Search over biaxial strain in the (10-10) plane for a set maximum zone-centre phonon frequency without LO shift of Zn2CdHgS4 (P3m1)

Target: a maximum zone-centre phonon frequency without LO shift of 338 cm⁻¹ for Zn2CdHgS4 (P3m1), within 1 cm⁻¹. To get there, the biaxial strain in the (10-10) plane is changed and each run is calculated in the unnamed code with PBEsol. Runs can be done only at -1, 0, +1 and +2 %.

Beginning with 0 %, the value comes out at 333 cm⁻¹. Too low so far, and one run does not show which way to go. A second run at +1 % gives 327 cm⁻¹. Drawing a straight line through the two latest results points to roughly -0.8 %. At -1 %, the nearest setting, the value is 337 cm⁻¹. This meets the target of 338 cm⁻¹. Search ends.